Looking through crystals of space group P4/mmm for the required shear modulus

My aim is a crystal among 15 crystals of space group P4/mmm with a shear modulus of 74.0 GPa, give or take 4.0 GPa. I run PET-OMat-S calculations in UPET 0.3.1 for one candidate after another.

For each candidate, the mean nearest-neighbour distance from earlier calculations is listed below.

| candidate | mean nearest-neighbour distance (Å) |
|---|---|
| YCd4PO4 | 2.3469 |
| Co4NiRuGe4 | 2.5000 |
| TiCo6W | 2.5233 |
| SmTi2AlN | 2.3482 |
| BaGa4Ag3 | 2.8202 |
| NaVSO2 | 2.1452 |
| Al4CoNiIr2 | 2.5524 |
| HfRuN2 | 2.1990 |
| Lu2Al8Co | 2.7292 |
| Ga2PtRu | 2.6366 |
| TiCo2W | 2.5907 |
| MgTiPt2 | 2.7546 |
| TiTa2Mo3 | 2.7757 |
| TiMnCo4Sn2 | 2.6175 |
| K3BaSe2I | 3.3790 |

Earlier results for crystals of space group P4/mmm show that those with a larger mean nearest-neighbour distance mostly have a lower shear modulus, and I used this to guide my choice. The first candidate is BaGa4Ag3, with a shear modulus of 14.4 GPa. Since the result is too low, I moved to YCd4PO4, whose mean nearest-neighbour distance is smaller at 2.3469 Å. The result is 32.5 GPa. The value is below the target. I therefore chose NaVSO2, with its smaller mean nearest-neighbour distance of 2.1452 Å, and got 74.7 GPa. This crystal is the one that matches the target of 74.0 GPa, so the search is complete.